## Exercise: matching a formation energy within a set of crystals of space group I4/mcm

Among 13 crystals of space group I4/mcm, we search for one with a formation energy of -0.551 eV/atom within 0.070 eV/atom, calculating each candidate separately with PBEsol in Quantum ESPRESSO.

For each candidate, the mean nearest-neighbour distance from earlier calculations is listed here.

\begin{tabular}{lr}
\hline
candidate & mean nearest-neighbour distance (Å) \\
\hline
NaGaS2 & 2.49 \\
Pd2B & 2.32 \\
Sc2Fe & 2.67 \\
BaPbO3 & 2.28 \\
V5SiB2 & 2.17 \\
V4MoSi3 & 2.43 \\
NiMo2 & 2.48 \\
Al2Cu & 2.51 \\
CoSn2 & 2.70 \\
Cr2B & 2.15 \\
LaScO3 & 2.14 \\
Cd2Pd & 2.76 \\
GaTlSe2 & 2.63 \\
\hline
\end{tabular}

Earlier results for crystals of space group I4/mcm show that those with a larger mean nearest-neighbour distance mostly have a higher formation energy. This guides the choice of the next candidate.

Starting with Sc2Fe, the calculation gives a formation energy of -0.064 eV/atom. To bring the result down, the search picks a crystal with a smaller mean nearest-neighbour distance: Al2Cu (2.51 Å). It gives -0.180 eV/atom. To bring the value down, V4MoSi3 is calculated (mean nearest-neighbour distance 2.43 Å, smaller): -0.583 eV/atom. With this crystal the search ends after three runs.